The pressure at which the lattice parameter a of AlGaB2N4 (P3m1) reaches 2.588 Å, within 0.001 Å, was determined by calculations with revPBE+D3(BJ) in CP2K. No runs can be made at settings other than 0, 2, 4 and 8 GPa.

At 0 GPa, the first run gave 2.605 Å. So far the value is too high. The next setting, 2 GPa, was picked on the side indicated by the fact that pressure usually shortens the lattice parameters, and it gave 2.596 Å.

A straight line through the last two results gives about 3.8 GPa for the target. The nearest available setting is 4 GPa, which gave 2.588 Å. This lies within the tolerance, and the search was stopped after three runs.